Target: a Debye temperature of 663 K, within 20 K, among 12 crystals of four elements. Candidates were calculated one by one with LDA in VASP 6.6.1.

Each candidate's mean atomic mass, already known, is given below.

| candidate | structure | mean atomic mass (u) |
|---|---|---|
| Zn3CdSe3S | R3m | 72.19 |
| AlIn4As2P3 | R3m | 72.90 |
| Sc2AlInO6 | R3 | 32.77 |
| Al5AgWMo | P4/mmm | 65.32 |
| Hf2GeSnO8 | Immm | 56.36 |
| CrWMo2N4 | P-3m1 | 60.47 |
| HfSi4GeN8 | R3m | 33.97 |
| Nb2Cr2CN | P4mm | 52.64 |
| Ba2ZrSnO6 | Fm-3m | 58.06 |
| AlB3As2P2 | R3m | 33.90 |
| Hf2SiSnO8 | I-4m2 | 52.65 |
| B3SbAsP | Imm2 | 43.35 |

The choice is guided by earlier results for crystals of four elements: in these, a higher mean atomic mass usually comes with a lower Debye temperature.

1. Starting with AlIn4As2P3, we obtain 298 K.
2. Below the target, hence a lower mean atomic mass: B3SbAsP, with 43.35 u, gives 656 K.

This crystal matches the target of 663 K, and the search stops.